# Candidates for a target band gap among crystals of space group P-43m

The search covers 11 crystals of space group P-43m. Target: a band gap of 0.9 eV, tolerance 0.1 eV. Each candidate is calculated separately with PBE+D3 in CP2K. For guidance, the already known mean atomic mass of the candidates is tabulated below.

| candidate | mean atomic mass (u) |
|---|---|
| Cd4Se3S | 89.83 |
| Ga4SbP3 | 61.70 |
| In4SbAs3 | 100.73 |
| B4SbAs3 | 48.72 |
| Ga4SbAs3 | 78.18 |
| Al4SbAs3 | 56.81 |
| GaIn3Sb4 | 112.65 |
| Na7LiSe4 | 40.31 |
| Na3Li5Se4 | 34.96 |
| GaIn3N4 | 58.78 |
| Cd4SeS3 | 78.10 |

For crystals of space group P-43m, earlier results show that those with a higher mean atomic mass mostly have a smaller band gap. The next candidate is chosen on this basis.

Candidate 1: In4SbAs3. Result: 0.0 eV. Since the value falls short of the target, Cd4SeS3 is chosen next for its lower mean atomic mass of 78.10 u. Result: 0.9 eV. This crystal satisfies the requirement, so no further candidates are checked. Total: two runs.